Determination of the pressure giving a set minimum direct gap for CuI (zinc blende)

Question: at which pressure does the minimum direct gap of CuI (zinc blende) reach 1.219 eV, within 0.005 eV? Answered by calculations with PBEsol in VASP. Only the settings 0, 0.5, 1 and 2 GPa are available for calculation.

The first run is at 1 GPa and gives 1.247 eV. Above the target, with no direction known from a single run. Run 2, at 0 GPa: 1.191 eV. The last two runs, joined by a straight line, put the target near 0.50 GPa. Run at 0.5 GPa, the closest available: 1.220 eV. That meets the target of 1.219 eV within the tolerance, so no further run is needed.